### Setting the minimum direct gap of MgO (rock salt) by varying the biaxial strain in the (111) plane

The question is which biaxial strain in the (111) plane gives MgO (rock salt) a minimum direct gap of 4.63 eV, with a tolerance of 0.02 eV. PBE calculations in Quantum ESPRESSO 7.5 settle it. Only the settings -1.6, -0.8, 0, +0.8 and +1.6 % are available for calculation, and no values in between can be run.

At 0 %, the first calculation gives 4.47 eV. The value is too low. One run gives no direction, so the next run is at −0.8 %, giving 4.57 eV. The last two runs, joined by a straight line, point to about −1.28 %. At −1.6 %, the nearest available setting, the result is 4.67 eV. No setting reaches the target. The neighbouring settings −1.6 % and −0.8 % bracket 4.63 eV, but neither result is within the tolerance. The closer one is −1.6 %, at 4.67 eV, and a straight line between the two results would reach the target at about −1.28 %.